Sought among 13 crystals that contain carbon: a formation energy of -2.1526 eV/atom, within 0.0700 eV/atom. Candidates are calculated one at a time with LDA in SIESTA. The volume per atom of the candidates, from earlier calculations:

\begin{tabular}{lr}
\hline
candidate & volume per atom (Å³) \\
\hline
NbVSiC (R3m) & 12.48 \\
TaNbC2 (Pmm2) & 11.13 \\
Ti4MoC2N3 (R3m) & 9.48 \\
Nb4C3N (Pm-3m) & 10.77 \\
Mo2SiC (P-6m2) & 12.13 \\
ZrNb5CN5 (P3m1) & 10.64 \\
ZrNb2CN2 (P3m1) & 11.05 \\
ZrNb2CN2 (Immm) & 11.03 \\
Si3GeC2 (Cmc2\_1) & 12.99 \\
ZrTaAlC (P-6m2) & 15.08 \\
Ti4CN3 (C2/m) & 9.29 \\
Hf3Ta3Ge2C4 (P3m1) & 16.52 \\
CaAs2C (R-3m) & 28.12 \\
\hline
\end{tabular}

Previous results for crystals that contain carbon mostly pair a larger volume per atom with a higher formation energy, and candidates are chosen accordingly.

For ZrTaAlC, the first candidate, formation energy is -0.6788 eV/atom. Above the target, so a smaller volume per atom is tried next. Ti4CN3, at 9.29 Å³, gives -2.1209 eV/atom. Close enough to -2.1526 eV/atom, so this is the crystal sought.